The minimum direct gap across crystals of two elements and the choice of a candidate

The task is to identify, among 12 crystals of two elements, a crystal whose minimum direct gap equals 6.34 eV within 0.20 eV. Calculations are performed with PBE0@PBE in GPAW for one candidate at a time. The geometries entering the calculations had been obtained earlier by relaxation with PBE. Already available for every candidate is the mean atomic mass, listed in the following table.

| candidate | structure | mean atomic mass (u) |
|---|---|---|
| InP | R-3m | 73 |
| SnO2 | P6_222 | 50 |
| SrI2 | Pnma | 114 |
| GeO2 | P3_221 | 35 |
| CdS | rock salt | 72 |
| AgBr | rock salt | 94 |
| Al2O3 | R3m | 20 |
| AlAs | wurtzite | 51 |
| ZrO2 | rutile | 41 |
| ZrO2 | P4_2/nmc | 41 |
| MgO | rock salt | 20 |
| BaO2 | I4/mmm | 56 |

For crystals of two elements, earlier results indicate that a higher mean atomic mass mostly comes with a smaller minimum direct gap, so the next candidate is picked accordingly.

The calculation for GeO2, the first candidate, yields 5.91 eV. The result is below the target, so we continue with Al2O3, a candidate with a lower mean atomic mass (20 u), and obtain 6.39 eV. That agrees with the target of 6.34 eV closely enough, so this is the crystal in question, and the search stops.